Using LDA in Quantum ESPRESSO 7.5, the mean nearest-neighbour distance of NaYAsBr (R3m) is calculated at several values of the pressure until it comes to 2.775 Å, within 0.006 Å. The available settings are 0, 2, 4, 6 and 8 GPa. Runs at other values are not possible.

Starting at 0 GPa, the value comes out as 2.842 Å. So far the result is too high. From physics we know that pressure usually brings the atoms closer together. Following that, the next run is at 4 GPa, which gives 2.777 Å. That is close enough to the target 2.775 Å, and the search ends after two runs.